The aim was to find which of 10 crystals that contain cadmium had a band gap of 3.57 eV, within 0.05 eV. The band gap was calculated with PBEsol+D3(BJ) in GPAW for one candidate at a time. Before these calculations, the structures were relaxed with r2SCAN.

The candidates are listed below together with their mean atomic mass, which was known in advance.

\begin{tabular}{lr}
\hline
candidate & mean atomic mass (u) \\
\hline
ZnCdSn2As4 (I-4) & 89 \\
MgCdSe2 (P3m1) & 74 \\
CaCdSi2O6 (C2/c) & 30 \\
ZnCdSe2 (P3m1) & 84 \\
ZnCd5SeS5 (P31m) & 72 \\
CdS (P6\_3mc) & 72 \\
Cd4SeS3 (C2/m) & 78 \\
CdCu2SiTe4 (I-42m) & 97 \\
Mg2Zn2CdO5 (Imm2) & 37 \\
CdHgTeSe (Pmm2) & 130 \\
\hline
\end{tabular}

For crystals that contain cadmium, previous results indicated that the mean atomic mass and the band gap mostly moved in opposite directions, those with a higher mean atomic mass having a smaller band gap. This informed the selection. ZnCdSn2As4 was calculated first, and its band gap was found to be 0.00 eV. To raise the result, a candidate with a lower mean atomic mass was selected, namely CaCdSi2O6 (30 u). It gave 3.55 eV. The crystal was therefore the one sought, and the search concluded.